In this example we ask at which biaxial strain in the (100) plane the in-plane stress of MgGeP2 (I-42d) reaches -1.669 GPa, within 0.200 GPa. We answer the question with calculations using LDA in GPAW 26.7.0. Only the settings -2, -1, +1 and +2 % are available for the calculations.

Our starting point is -1 %, which gives -1.007 GPa. The current value is too high. From physics we expect the following: more stretching needs more tensile stress. Following this, we continue with -2 % and obtain -2.073 GPa. The results for -2 % and -1 % bracket the target of -1.669 GPa, and there is no setting between them. Neither result lies within the tolerance. The best we can report is -2 %, which gives -2.073 GPa, together with a linear estimate of about -1.6 % for the setting that would meet the target.